I wanted to find the thickness of a film with (110) faces at which BeSnP2 (I-42d) has a surface energy of 0.63 J/m² (tolerance 0.01 J/m²), so I ran SevenNet with SevenNet-0 at several settings. Any run I do has to be at one of 3.8, 5.7, 7.6 and 9.5 Å, as no other settings are possible.

I began with 5.7 Å, which gave 0.71 J/m². The value was above the target. Since a single run doesn't show the direction, I made a second one at 7.6 Å, which gave 0.72 J/m². Wrong direction. On the other side, at 3.8 Å, I got 0.63 J/m². Close enough to the target, so I stopped here.